### Search among crystals that contain indium for a set band gap

Task: find which of 10 crystals that contain indium has a band gap of 1.377 eV, within 0.060 eV. The band gap is calculated for one candidate at a time, with AM05 in Quantum ESPRESSO. Before these calculations, the structures were relaxed with PBEsol. Known mean atomic mass for all candidates:

| candidate | mean atomic mass (u) |
|---|---|
| Al2InAuP4 (Pmm2) | 61.21 |
| ScInN2 (Pm) | 46.95 |
| YAl2InO6 (R32) | 35.37 |
| Sc5In3N8 (Cmm2) | 42.58 |
| In5Au2Sb7 (R3m) | 130.03 |
| Ga3InN4 (Cm) | 47.50 |
| In2SbP (R-3m) | 95.59 |
| InBAs2 (P-4m2) | 68.87 |
| AlIn3As2P2 (Cm) | 72.90 |
| In3Sn (I4/mmm) | 115.79 |

For crystals that contain indium, earlier results show a trend: those with a higher mean atomic mass mostly have a smaller band gap. The search uses this.

Start: InBAs2, with a band gap of 0.000 eV.

Too low, so we look for a lower mean atomic mass. Sc5In3N8 has 42.58 u. It gives 1.361 eV.

This is the crystal in question, and the search is done.